To find the biaxial strain in the (11-20) plane at which AlGaIn2O6 (R3) has a minimum direct gap of 1.87 eV (within 0.02 eV), calculations were run with PBEsol using VASP. Within this data set, results can only be looked up at 0, +1, +2 and +3 %.

Starting at 0 %, the calculation gives 2.27 eV. The first run used a setting at one end of the available range, and its value came out too high. Only settings on one side of it remain, so the next run uses +1 %. It gives 2.14 eV.

From a straight line through the last two points, the target lies at about +3.1 %. The run at +3 %, which is closest to that, gives 1.86 eV. Since this falls within the tolerance, the search is complete.